Matching a prescribed band gap within crystals that contain indium

Among 10 crystals that contain indium, one with a band gap of 2.577 eV within 0.100 eV is sought. Candidates are calculated one after another using PBE in CP2K 2026.2. The geometries used here come from an earlier relaxation with LDA. The table below lists the candidates together with their known mean atomic mass.

\begin{tabular}{lrr}
\hline
candidate & structure & mean atomic mass (u) \\
\hline
YInAg3Au & R3m & 120.72 \\
In2Cd3GeO8 & Cm & 54.82 \\
AlInO3 & P6\_3/mmc & 37.96 \\
InNi2As & Pmn2\_1 & 76.78 \\
GaInPd4 & P-6m2 & 101.70 \\
Ti2InAg & P4mm & 79.61 \\
Sc4InN5 & R-3m & 36.47 \\
Sc2AlInO6 & R3 & 32.77 \\
GaIn3O6 & R3 & 51.02 \\
GaInSb2 & P3m1 & 107.02 \\
\hline
\end{tabular}

Among crystals that contain indium, a higher mean atomic mass has in earlier results mostly gone together with a smaller band gap, and the selection follows this relation.

Calculated first, GaInSb2 has a band gap of 0.000 eV. This is too low, so a crystal with a lower mean atomic mass is taken next: GaIn3O6, whose mean atomic mass is 51.02 u. It gives 1.558 eV. Since the result is too low, Sc2AlInO6 is chosen next for its lower mean atomic mass (32.77 u). Its calculation yields 4.135 eV. Following a straight line through the two most recent results leads to a mean atomic mass near 43.80 u. The next candidate is therefore AlInO3, at 37.96 u, giving 2.527 eV. With its result inside the tolerance, this crystal is the one sought, and no further candidates are examined.